The task: find the shear strain between [001] and [110] at which InP (zinc blende) has a band gap of 0.569 eV, to within 0.010 eV. We compute with PBEsol in VASP 6.6.1. Only 0, +2.25, +4.5 and +6.75 % are available as settings for the runs.

The search begins at +4.5 %, which gives 0.398 eV. Since the value is too low and the direction unknown, we add a run at +6.75 %. It returns 0.305 eV. A linear estimate puts the target at about +0.4 %. The closest available setting is 0 %, which yields 0.566 eV. The search ends at 0 %, where the value of 0.566 eV meets the target, after three runs.

The table lists every run described above, in the order in which we make them.

```
strain (%)  band gap (eV)
4.5                 0.398
6.75                0.305
0                   0.566
```